We seek, among 9 crystals of space group I-4m2, one whose volume per atom is 11.583 Å³ within 0.700 Å³, calculating the volume per atom of one candidate at a time with LDA in VASP 6.6.1.

Each candidate, with its mean atomic mass, which is already known:

```
candidate    mean atomic mass (u)
ScGeSbTe4                     107
Cd4HgSeS4                      86
Al2BAsN2                       28
Hg5TeSe4                      145
HfVO4                          49
TaAlSiGeO8                     36
LaGa3Ag                        91
GeBi2Te2Se2                   129
In5SbAs2P2                     91
```

Earlier results for crystals of space group I-4m2 show that those with a higher mean atomic mass mostly have a larger volume per atom. This guides the choice among the candidates. Starting with In5SbAs2P2, the volume per atom comes out as 27.538 Å³. Above the target, so the choice moves to a lower mean atomic mass. Al2BAsN2 (28 u) gives 11.712 Å³. The result matches the target 11.583 Å³, so this is the crystal looked for. The search stops after two runs.